The question here is at which biaxial strain in the (001) plane the minimum direct gap of MgO (rock salt) reaches 5.32 eV, within 0.03 eV. I answer it with calculations using SCAN in GPAW. The setup allows runs at -1.2, 0, +1.2 and +2.4 %, with no settings in between or beyond these.

First run: at 0 %, the value is 5.69 eV. That is too high. With one run it is not yet clear which way to go, so a second run is made at +2.4 %. It gives 5.31 eV. That meets the target: at +2.4 % the value is 5.31 eV, close enough to 5.32 eV. The search took two runs.